Searching point defects in crystals that contain nitrogen for a chosen change in volume per atom

The goal was to find, among 13 point defects in crystals that contain nitrogen, a crystal with a change in volume per atom of 4.759 %, give or take 0.200 %. Candidates were calculated one by one with MACE-MPA-0 in MACE. The table below shows the distance to the site's neighbours for every candidate, taken from earlier calculations.

| candidate | crystal structure | defect | mean distance to neighbours (Å) |
|---|---|---|---|
| AlIn2N3 | P3m1 | O-doped, cell of 36 atoms | 2.24 |
| YAl4N5 | C2/m | Zr-doped, cell of 60 atoms | 2.21 |
| Sn3N4 | P6_3/m | Se-doped, cell of 28 atoms | 2.59 |
| ScInN2 | R-3m | Zr-doped, +1.6% biaxial strain in the (0001) plane, cell of 28 atoms | 2.29 |
| Fe3N | P6_322 | S-doped, cell of 24 atoms | 2.12 |
| Ge3N4 | I-43d | Se-doped, cell of 28 atoms | 2.36 |
| ScGaN2 | R-3m | Mg-doped, cell of 28 atoms | 2.23 |
| TaWCN | Pmm2 | P-doped, cell of 32 atoms | 2.33 |
| Sc2GaIn2N5 | R3m | S-doped, cell of 40 atoms | 2.48 |
| Si2GeSn3N8 | Pm | Al-doped, cell of 28 atoms | 1.91 |
| Sc5PN4 | R-3m | S-doped, cell of 40 atoms | 2.44 |
| ZrHfN2 | Pmma | C-doped, cell of 32 atoms | 2.29 |
| Ti2N | I4_1/amd | O-doped, cell of 30 atoms | 2.10 |

This rule held for point defects in crystals that contain nitrogen in earlier results: those with a larger distance to the site's neighbours mostly had a larger change in volume per atom. It shaped the order of the search.

1. The search began with S-doped Fe3N, which gave 3.112 %.
2. That was too low, so the next candidate had a larger distance to the site's neighbours: Mg-doped ScGaN2, with 2.23 Å. It gave 0.553 %.
3. The result for Mg-doped ScGaN2 moved away from the target, against the rule of thumb, so the distance to the site's neighbours was not all that counted. The search went on. With the result too low, the next pick was S-doped Sc2GaIn2N5, whose distance to the site's neighbours was larger at 2.48 Å. It gave 3.167 %.
4. With the result too low, the next pick was Se-doped Sn3N4, whose distance to the site's neighbours was larger at 2.59 Å. It gave 4.686 %.

With that result, the search had found its crystal after four runs.